**Finding a crystal with a set volume per atom among crystals of space group P4/mmm that contain ruthenium**

Goal: find among 9 crystals of space group P4/mmm that contain ruthenium a crystal whose volume per atom is 15.673 Å³, within 0.100 Å³. Each candidate was calculated separately with SevenNet-l3i5 in SevenNet 0.13.0.

We used the known mean atomic mass of the candidates, listed here.

| candidate | mean atomic mass (u) |
|---|---|
| Co2NiRuSi8 | 41.86 |
| Ba2NbRuO6 | 56.46 |
| Sr2TiRuO6 | 42.02 |
| TiCo2RuSi8 | 40.96 |
| Ca2NbRuO6 | 37.01 |
| Ca2RuSnO6 | 39.59 |
| Sr2NbRuO6 | 46.52 |
| CaRuSeO2 | 50.42 |
| AgRu | 104.47 |

Earlier results for crystals of space group P4/mmm that contain ruthenium showed that those with a higher mean atomic mass mostly have a larger volume per atom. This guided the choice of candidates. A first calculation for Sr2NbRuO6 gave 13.179 Å³. Too low. The next candidate, Ba2NbRuO6, had a higher mean atomic mass of 56.46 u and came out at 13.884 Å³. This was too low, so a crystal with a higher mean atomic mass came next: AgRu, whose mean atomic mass is 104.47 u. It gave 15.734 Å³. The result was within the tolerance, and the search ended with this crystal.